**Choosing the pressure that gives In2Ag9Au (Cmmm) its target volume per atom**

Which pressure gives In2Ag9Au (Cmmm) a volume per atom of 17.5 Å³, within 0.1 Å³? Runs with PBE in VASP settle this. We may carry out runs at 0, 3, 6 and 12 GPa and at no intermediate or additional settings.

Starting at 0 GPa, the calculation gives 18.6 Å³. So far the result is too high, and pressure lowers the volume per atom. This points to 3 GPa, where we obtain 18.0 Å³.

A straight line through the two latest results meets the target near 5.5 GPa, so the next run is at 6 GPa: 17.5 Å³. The result agrees with the target of 17.5 Å³ within the tolerance, so no further runs are needed.